At which biaxial strain in the (0001) plane would the density of Mn3Ni2PtSb3 (P3m1) come to 8.543 g/cm³, within 0.010 g/cm³? We answered this with SevenNet-0 runs in SevenNet. Only the settings -3, -2, -1 and 0 % were accessible to the calculations.

We started at 0 %, which gave 8.483 g/cm³. The value was too low. Since stretching a crystal usually lowers its density, the next run used -1 %, which gave 8.545 g/cm³.

The value was within the tolerance, which ended the search. By interpolation, the setting for exactly 8.543 g/cm³ was about -0.97 %.